Among 9 crystals of space group Pmc2_1, one with a density of states near the Fermi level of 0.240 states/eV per atom, within 0.010 states/eV per atom, is wanted. The calculations are done with PBE in GPAW 26.7.0, candidate by candidate. For the structure relaxation, PBEsol was used, which is not the method behind the values shown here. Here are the candidates with their mean atomic mass, which is known in advance.

| candidate | mean atomic mass (u) |
|---|---|
| Al2CoNi | 42.90 |
| ZrHfSi2 | 81.47 |
| Pd2SiGe | 78.39 |
| PtIrSiGe | 122.00 |
| HfTiB2 | 61.99 |
| Ni2SiGe | 54.53 |
| Al2CoCu | 44.11 |
| NiPtGe2 | 99.76 |
| Pt2SiGe | 122.72 |

Among crystals of space group Pmc2_1, earlier results suggest that the density of states near the Fermi level is mostly lower when the mean atomic mass is higher. The search makes use of this trend.

First, we calculate Ni2SiGe. The result is 0.282 states/eV per atom.

That is too high. Moving to a higher mean atomic mass, we take HfTiB2, whose mean atomic mass is 61.99 u. Its result is 0.498 states/eV per atom.

The result for HfTiB2 went the wrong way, despite the rule of thumb. The mean atomic mass alone does not settle the question, so we keep searching. Since the result is above the target, we look for a higher mean atomic mass. Pt2SiGe, at 122.72 u, gives 0.238 states/eV per atom.

This result meets the tolerance, so this crystal is the one we wanted.